Which of 10 crystals of space group R3m has a formation energy of −0.4624 eV/atom, within 0.0200 eV/atom? We calculate the formation energy one candidate at a time with PET-OMat-S+D3(BJ) in UPET 0.3.1. From earlier calculations, the volume per atom of every candidate is already known:

| candidate | volume per atom (Å³) |
|---|---|
| Ti2AlNi2P | 14.1 |
| Al2SbAs | 25.9 |
| Ti2InNi2P | 15.1 |
| In5BiSb4 | 35.8 |
| Zn2PBr | 23.3 |
| WTeS | 20.6 |
| Hf2AgIrSn2 | 21.4 |
| Ti2GaNi2P | 14.0 |
| CdSiN2 | 12.2 |
| Ga2In3As5 | 26.3 |

Earlier results for crystals of space group R3m show that those with a larger volume per atom mostly have a higher formation energy. This guides the choice of candidates.

1. We start with Ti2GaNi2P, which gives −0.7166 eV/atom.
2. With the result too low, we turn to Hf2AgIrSn2, which has a larger volume per atom (21.4 Å³). Result: −0.4645 eV/atom.

The search is therefore over: this crystal meets −0.4624 eV/atom.